## Among crystals that contain hydrogen, one with the right transverse speed of sound

Which of 8 crystals that contain hydrogen has a transverse speed of sound of 2.183 km/s, within 0.060 km/s? To find out, the transverse speed of sound is calculated with PBEsol in VASP, one candidate at a time.

What is known in advance is the mean atomic mass of each candidate, given in the following table.

```
candidate         structure  mean atomic mass (u)
K2MgH2F2             I4/mmm                  20.4
CsKHCl                 P4mm                  52.1
LiNi3H4               Pm-3m                  23.4
Rb3KH4                Pm-3m                  37.4
Cs3HF2                 Immm                  73.0
KH                rock salt                  20.1
Lu3TiH8               Pm-3m                  48.4
RbMnH3     cubic perovskite                  28.7
```

The search is guided by earlier results for crystals that contain hydrogen, in which a higher mean atomic mass usually came with a lower transverse speed of sound. For K2MgH2F2, the first candidate, the result is 3.142 km/s. Since the result is too high, the search turns to Lu3TiH8, whose mean atomic mass is higher at 48.4 u. Its result is 2.810 km/s. The result is too high. Aiming lower, we pick a candidate with a higher mean atomic mass, namely Cs3HF2 with 73.0 u, and obtain 1.492 km/s. The value is below the target, so the next choice is CsKHCl, with a lower mean atomic mass of 52.1 u, and it gives 1.529 km/s. Lu3TiH8 gave the closest result, 2.810 km/s, but it does not settle the question. The runs so far and the rule guiding the search suggest that the crystal in question would have a mean atomic mass from 48.4 u to 52.1 u. No untried candidate falls within those bounds, so the search ends here without a hit.